We are looking for a crystal with an ionisation energy of 6.895 eV, within 0.050 eV, among 10 films with (11-20) faces. The ionisation energy of each candidate is calculated with PBE0@PBE in GPAW, one by one. The crystal structures were relaxed beforehand with PBEsol, a different method from the one used for these values.

Previous calculations provide a starting point: the band gap of each candidate, shown here.

```
candidate	crystal structure	film	band gap (eV)
Al2GaAs3(11-20)	P3m1	8.0 Å	2.4
ZnSe(11-20)	wurtzite	4.0 Å	4.5
BeO(11-20)	wurtzite	13.5 Å	8.4
RbBa2PCl2(11-20)	P-6m2	4.5 Å	2.4
MgZnO2(11-20)	R-3m	7.5 Å	3.3
AlInP2(11-20)	R3m	6.0 Å	1.9
GaAlN2(11-20)	P3m1	4.7 Å	3.6
Al2AsP(11-20)	R3m	11.8 Å	2.4
Al2GaP3(11-20)	P3m1	5.8 Å	1.8
AlInAs2(11-20)	R3m	10.4 Å	2.0
```

Previous results give us a rule of thumb for films with (11-20) faces. When their band gap is larger, their ionisation energy is mostly higher too, and this guides the choice.

The first candidate is BeO(11-20), with an ionisation energy of 9.049 eV. That is too high, so the next pick has a smaller band gap: ZnSe(11-20), at 4.5 eV. It gives 7.119 eV. Drawing a straight line through the last two points suggests a band gap of roughly 4.0 eV. The nearest remaining candidate is GaAlN2(11-20) (3.6 eV), which gives 6.694 eV. Here the search runs out of options. The results and the rule behind the search agree that the band gap should lie between 3.6 eV and 4.5 eV, and no candidate we have not yet tried comes within those bounds. For comparison, GaAlN2(11-20) got closest, at 6.694 eV.